The task for Fe2SiGe (P2_1) is to find the pressure that brings its density to 7.425 g/cm³, within 0.010 g/cm³, using PBE calculations in VASP 6.6.1. Runs can be done at 0, 1.5, 3 and 4.5 GPa only.

First run at 0 GPa: 7.399 g/cm³.

Current result is too low, and pressure raises the density. That points to 1.5 GPa, which comes out at 7.458 g/cm³.

Between the neighbouring settings 0 GPa and 1.5 GPa the result passes 7.425 g/cm³, but neither run lands within tolerance. Best available is 0 GPa (7.399 g/cm³). Interpolating linearly gives about 0.7 GPa.